The aim here is to find the share of Mg replaced by Be at which Mg2C (antifluorite) attains a volume per atom of 13.5 Å³, to within 0.3 Å³. The volume per atom is computed with SG4 in VASP. No settings other than 0, 25, 50, 87.5 and 100 % were considered in the runs.

Starting at 50 %, the result is 9.9 Å³. That falls short of the target. To learn which way the value moves, a second run is made at 25 %, yielding 11.7 Å³.

The last step went in the right direction but not far enough, so the next run goes further, to 0 %. It gives 13.3 Å³. This meets the target of 13.5 Å³ within the tolerance, which concludes the search after three runs.